We looked for the share of Zr replaced by Ti at which the volume per atom of ZrRe2 (P6_3/mmc) comes to 17.09 Å³, allowing a tolerance of 0.06 Å³. Each run used PBEsol in the unnamed code. Bear in mind that we can only look at 0, 25, 50, 75 and 100 %, since those are the settings for which runs can be done here.

A first calculation at 75 % yields 16.21 Å³.

The value is below the target. With only one point the direction is not yet known, so we tried 50 % next and got 16.50 Å³.

Still short of the target, though in the right direction. A run further along, at 0 %, yields 17.08 Å³.

The search is finished: the result lies within the tolerance, reached in three runs.

The runs described in this entry are summarised below, in the order in which they were run.

```
share replaced (%)  volume per atom (Å³)
75                                 16.21
50                                 16.50
0                                  17.08
```